At what strain along [1-100] under uniaxial stress does the transverse strain of Al3Ga3PN5 (P3m1) come to -0.121 %, within a tolerance of 0.030 %? This is settled by calculations at the PET-MAD-S 1.6 level in UPET 0.3.1. Calculations are, however, available only at -1, -0.5, +0.5 and +1 %, so the answer must be drawn from these settings alone.

We begin at -0.5 %, which gives 0.142 %. +1 % is the setting taken next. The reasoning is straightforward: the value is at present too high, and a crystal that is stretched in one direction usually shrinks across it. At +1 % the calculation gives -0.263 %. Taking the last two results to lie on a straight line gives an estimate of about +0.47 %, and the run is made at the nearest available setting, +0.5 %. It gives -0.128 %. With the target met to within the tolerance, nothing further is required.